Finding the strain along [0001] under uniaxial stress at which CaLi2SiO4 (P3_121) has a desired band gap

This study addressed the strain along [0001] under uniaxial stress required for a band gap of 4.838 eV in CaLi2SiO4 (P3_121), within 0.005 eV. The band gap was calculated with PBEsol using VASP 6.6.1. Only the settings -1.2, 0, +1.2 and +2.4 % were available for the calculations.

We started at 0 % and obtained 4.821 eV.

The value so far was too low, so a second calculation was performed at +2.4 % to determine the direction. This gave 4.744 eV.

Reversing the direction of the last step, a run at −1.2 % gave 4.847 eV.

No available setting met the target. The target of 4.838 eV lay between the results for −1.2 % and 0 %, which are neighbouring settings, but neither result fell within the tolerance. The closest was −1.2 %, with 4.847 eV. Linear interpolation between the two results placed the target at about −0.8 %.